Question: at which share of Cs replaced by Rb does the band gap of CsGaS2 (C2/c) reach 3.016 eV, within 0.007 eV? We answer this with PBE+D3 calculations in SIESTA. The list of possible settings is fixed: 0, 25, 50, 75 and 100 %. Runs at other settings are not possible.

Run 1 is at 100 % and gives 2.987 eV. Run one sat at the edge of the available settings. The value it gave was too low. So the search can only move one way from here. Next up is 50 %, which gives 3.037 eV. A linear estimate from the last two points puts the target near 71 %. We run 75 %, the closest setting. It gives 3.013 eV. That is close enough to 3.016 eV. We stop after three runs.

Here is the full list of runs. The order is the order in which they were made.

```
share replaced (%)  band gap (eV)
100                         2.987
50                          3.037
75                          3.013
```